## A search for a given change in volume per atom among point defects in crystals that contain sulfur

The goal is a change in volume per atom of 0.63 %, within 0.10 %. There are 11 point defects in crystals that contain sulfur to choose from, and each is calculated with rev-vdW-DF2 in VASP only when needed.

For each candidate, the distance to the site's neighbours was obtained in earlier calculations. The values are collected here.

| candidate | crystal structure | defect | mean distance to neighbours (Å) |
|---|---|---|---|
| W2Se3S | P3m1 | I-doped, cell of 24 atoms | 2.7770 |
| WMoSe2S2 | Pm | 12.5% P | 2.4069 |
| Ga2SeS | R3m | Cl-doped, cell of 32 atoms | 2.6340 |
| HfTiS4 | P-3m1 | Nb-doped, cell of 24 atoms | 2.4830 |
| SnSeS | P3m1 | 20% P | 2.4956 |
| Mo4Se5S3 | P3m1 | 6.67% P | 2.4348 |
| NbWS4 | P-6m2 | Re-doped, cell of 24 atoms | 2.4067 |
| PdPtSe3S | P2_1 | N-doped, cell of 24 atoms | 2.0524 |
| PdPtTe2S2 | Pm | Cl-doped, cell of 24 atoms | 2.6564 |
| ZnPbS2 | R3m | Br-doped, cell of 28 atoms | 2.7350 |
| WS2 | P6_3/mmc | Br-doped, cell of 24 atoms | 2.6548 |

Among point defects in crystals that contain sulfur, earlier results show that a larger distance to the site's neighbours mostly goes with a larger change in volume per atom. We use this to choose the next candidate.

First, Re-doped NbWS4 is calculated, giving −1.41 %.

Since the result is too low, we pick a crystal with a larger distance to the site's neighbours, namely Cl-doped Ga2SeS (2.6340 Å), and get 0.66 %.

This crystal matches the target of 0.63 % within the tolerance, so it is the one we were looking for.